**Finding the strain along [11-20] under uniaxial stress that gives Mg3ZnO4 (R-3m) the wanted uniaxial stress**

The task here is to find the strain along [11-20] under uniaxial stress at which Mg3ZnO4 (R-3m) has a uniaxial stress of 2.49 GPa, allowing 0.20 GPa either way. The calculations use MACE-MPA-0 in MACE 0.3.16. I can only run the calculation at the following settings: -1, -0.5, +0.5 and +1 %.

A run at +0.5 % comes first, and it yields 1.23 GPa. My result is too low at this point. Since more stretching needs more tensile stress, the next setting should be +1 %. It gives 2.41 GPa. This result lies within the tolerance of the target value, so no further run is needed.